# Finding a crystal with a chosen elastic constant C11 among crystals that contain carbon

Question: which of 10 crystals that contain carbon reaches an elastic constant C11 of 233 GPa, within 10 GPa? I answer it one calculation at a time, with PET-MAD-S 1.6 in UPET. From previous calculations, the candidates have the following formation energies:

| candidate | structure | formation energy (eV/atom) |
|---|---|---|
| NbC | rock salt | -0.683 |
| Nb2MoCN2 | P3m1 | -0.902 |
| Nb5CN4 | R-3m | -1.063 |
| Si5Ge2SnC4 | P3m1 | 0.319 |
| La3YC | Pm-3m | -0.017 |
| Hf5C2N3 | I4/mmm | -1.654 |
| Ta2NbSiC4 | P3m1 | -0.108 |
| RuWC2 | P3m1 | 0.468 |
| TaSi2Ge2C | P3m1 | 0.230 |
| Sn5PbC6 | P3m1 | 0.855 |

My choice follows earlier results for crystals that contain carbon, in which the elastic constant C11 is mostly lower where the formation energy is higher.

Starting with Ta2NbSiC4: 334 GPa. The result is above the target, so the next pick has a higher formation energy. That is RuWC2, with 0.468 eV/atom, and it gives 296 GPa. That is above the target. Next is Sn5PbC6, with a higher formation energy of 0.855 eV/atom. Result: 239 GPa. So this is the one, and I stop here.